## Finding the biaxial strain in the (11-20) plane at which Mg (hcp) reaches a target volume per atom

The question is at what biaxial strain in the (11-20) plane the volume per atom of Mg (hcp) equals 22.32 Å³, give or take 0.03 Å³. Each run is an EAM calculation in LAMMPS. Keep in mind that runs are restricted to -2.4, -1.6, -0.8 and 0 %.

The search begins at 0 %, with a result of 22.78 Å³. We are too high at the moment. Since stretching a crystal usually gives it more volume, -0.8 % is the sensible next step. It comes out at 22.54 Å³. Drawing a straight line through the last two results gives roughly -1.53 %. The nearest setting we can use is -1.6 %, and it gives 22.32 Å³. Close enough to the target of 22.32 Å³. The search ends after three runs.